### Finding a crystal with a given minimum direct gap among sheets that contain platinum

This example searches among 9 sheets that contain platinum. The goal is a minimum direct gap of 2.08 eV, within 0.04 eV. Each run calculates one candidate with PW91 in SIESTA 5.4.2. We already know the mean nearest-neighbour distance of every candidate from earlier calculations. The values are as follows.

| candidate | mean nearest-neighbour distance (Å) |
|---|---|
| PtSnSe4 | 2.588 |
| PtTe2 | 2.736 |
| ZrTiPtS6 | 2.458 |
| PtS2 | 2.416 |
| PtO2 | 2.054 |
| PtSe2 | 2.555 |
| HfPtSe4 | 2.596 |
| ZrPtSe4 | 2.600 |
| PdPtSe2S2 | 2.332 |

Earlier results for sheets that contain platinum show that those with a larger mean nearest-neighbour distance mostly have a smaller minimum direct gap. We use this to choose the next candidate.

Start with ZrPtSe4. Its minimum direct gap is 0.88 eV.

The value is below the target. The next candidate should have a smaller mean nearest-neighbour distance. We take PtO2, whose mean nearest-neighbour distance is 2.054 Å. The result is 2.11 eV.

So this is the crystal we wanted. The search took two runs.